## Searching crystals that contain titanium for a target mean nearest-neighbour distance

The task is to find which of 14 crystals that contain titanium has a mean nearest-neighbour distance of 2.1031 Å, within 0.0300 Å. We calculate the mean nearest-neighbour distance for one candidate at a time with r2SCAN in VASP.

We already know the mean atomic mass of all candidates. Here it is:

| candidate | mean atomic mass (u) |
|---|---|
| Ti3V2Ge3 (P6_3/mcm) | 57.9 |
| TiAl2NiCu4 (Pmmm) | 51.8 |
| TiTaAlRu (P4mm) | 89.2 |
| Ti3In (P6_3/mmc) | 64.6 |
| HfTi7Si8 (Pm) | 46.1 |
| HfTi4N5 (Immm) | 44.0 |
| Ti2SiGe (Pmma) | 49.1 |
| TiMoSi2 (P-6m2) | 50.0 |
| HfTi3N4 (R-3m) | 47.3 |
| TiNbVSi6 (P2) | 40.0 |
| RbScTi2O6 (I-42m) | 32.2 |
| TiVC (P3m1) | 36.9 |
| Ti6AlSnC2 (Fm-3m) | 45.7 |
| Ti4VN5 (Immm) | 31.2 |

Earlier results for crystals that contain titanium show that those with a higher mean atomic mass mostly have a larger mean nearest-neighbour distance. We use this to guide the choice.

First we calculate HfTi3N4 and get 2.1492 Å. The value is above the target, so we go to a lower mean atomic mass. HfTi4N5, with 44.0 u, gives 2.1283 Å. Its value is close enough to 2.1031 Å, which makes it the crystal we wanted. The search took two runs.